For InN (wurtzite), the thickness of a film with (10-10) faces is varied until the band gap is 0.340 eV within 0.020 eV. All runs use r2SCAN+D3(BJ)-ATM in the unnamed code. Calculations can be run at 6.1, 9.2, 12.3 and 15.3 Å only.

The first run, at 6.1 Å, gives 0.757 eV. The result of the first run, made at an end of the range, is too high. Only settings on one side are left, and 12.3 Å comes next, giving 0.345 eV. This is within the tolerance. The search is complete after two runs.